To determine the share of Se replaced by Te that gives WMoSe4 (single layer) a lattice parameter b of 5.92 Å (within 0.02 Å), I performed calculations with PBEsol in GPAW. Calculations are available only at the following settings: 0, 25, 50, 75 and 100 %.

A first calculation at 50 % yields 5.82 Å. The value is below the target, and a single run does not show which way to go. A second calculation at 100 % gives 6.04 Å. The straight line through the previous two results meets the target near 73 %. I chose 75 % as the closest setting and obtained 5.93 Å. This meets the target of 5.92 Å within the tolerance, which concludes the search.